For Li2Cu2NCl (Immm), the biaxial strain in the (010) plane is sought at which the volume per atom equals 16.008 Å³, within 0.020 Å³. Calculations with SevenNet-l3i5, carried out in SevenNet, provide the answer. Only the settings 0, +0.5, +1 and +1.5 % are accessible to calculation.

A first calculation at +1 % yields 16.201 Å³.

The next run uses +0.5 % and gives 16.099 Å³. This setting was chosen because the value so far was too high, and stretching a crystal usually gives it more volume.

A linear estimate from the last two results places the target near +0.05 %. The run is therefore made at 0 %, the closest setting available, and yields 16.004 Å³.

The deviation from the target is within the tolerance, and the search ends here.